### Finding the pressure that gives TiFe2BiO6 (R3) its target lattice parameter c

At which pressure does the lattice parameter c of TiFe2BiO6 (R3) hit 14.7201 Å, within 0.0200 Å? We find out by running PET-OMat-S calculations in UPET. The choice is restricted to the settings we can actually run, which are 0, 1.5, 3 and 6 GPa.

The first run, at 0 GPa, gives 14.8315 Å. So far the result is too high. We know that pressure usually shortens the lattice parameters, so that points to 3 GPa as the next setting. It gives 14.6395 Å.

The straight line through the two most recent runs hits the target around 1.7 GPa. At 1.5 GPa, the nearest available setting, we get 14.7316 Å. That is inside the tolerance, so the search stops here after three runs.